## Locating a crystal of required longitudinal speed of sound among crystals that contain niobium

Problem: from 13 crystals that contain niobium, find a crystal with a longitudinal speed of sound of 6.934 km/s (tolerance 0.100 km/s). The longitudinal speed of sound is computed with r2SCAN in VASP for one candidate at a time.

Values of volume per atom, known from earlier calculations, are as follows for each candidate.

\begin{tabular}{lrr}
\hline
candidate & structure & volume per atom (Å³) \\
\hline
NbSi2 & P6\_422 & 14.54 \\
Ca2NbAlO6 & Fm-3m & 11.28 \\
NbCoSi & half-Heusler & 14.60 \\
NbW & Fd-3m & 16.77 \\
ScNbO4 & Cmmm & 11.92 \\
NbSiBi & P4/nmm & 19.57 \\
Nb3Ag & Fm-3m & 17.82 \\
NbPtSi & Pnma & 15.19 \\
NbS & I4\_1md & 15.58 \\
TaNbAl6 & Cmmm & 15.67 \\
BaSrNbAlO6 & F-43m & 12.26 \\
NbO & Pm-3m & 12.50 \\
NbMoC2 & P4/mmm & 10.81 \\
\hline
\end{tabular}

For crystals that contain niobium, earlier results suggest that a larger volume per atom usually comes with a lower longitudinal speed of sound, so the choice follows that trend.

The first candidate is NbSi2. Its longitudinal speed of sound comes out as 8.270 km/s. The value is too high. Moving to a larger volume per atom, we calculate NbW, whose volume per atom is 16.77 Å³, and obtain 5.007 km/s. The last two points, taken on a straight line, give about 15.45 Å³ as the volume per atom for the target. The nearest remaining crystal is NbS, at 15.58 Å³, and it yields 6.997 km/s. The search ends here after three runs: this crystal meets the target.